# Search for a target bulk modulus among crystals that contain cadmium

Among 14 crystals that contain cadmium, I want the one whose bulk modulus comes to 27.78 GPa within 2.00 GPa. The bulk modulus is calculated with PET-OMat-S in UPET, candidate by candidate. From earlier calculations I already have the mean nearest-neighbour distance of each candidate:

```
candidate	structure	mean nearest-neighbour distance (Å)
Cd3TeSeS	Cm	2.645
Cd6Te5Se	Cm	2.808
Cd3Ni	Cu3Au type	2.953
CdPbP2	I-42d	2.612
CdSnTeSe	P3m1	2.812
Cd4Te2SeS	Cm	2.704
ZnBeCd2Se4	Pmm2	2.428
Mg3CdTe2Se2	Pmmm	2.879
MgZnCd6Se5S3	Cm	2.553
CdO	rock salt	2.392
CrAlCdS4	Imma	2.444
MgZn2CdS4	Amm2	2.407
MgZnCd2S4	P3m1	2.464
Cd2HgS3	P3m1	2.575
```

Among crystals that contain cadmium, a larger mean nearest-neighbour distance has mostly gone with a lower bulk modulus in earlier results, so I let the mean nearest-neighbour distance guide my choice.

I start with CrAlCdS4: 80.23 GPa. Since the value is too high, I pick CdSnTeSe, whose mean nearest-neighbour distance is larger at 2.812 Å. Result: 27.00 GPa. This crystal meets the target of 27.78 GPa, and the search is over.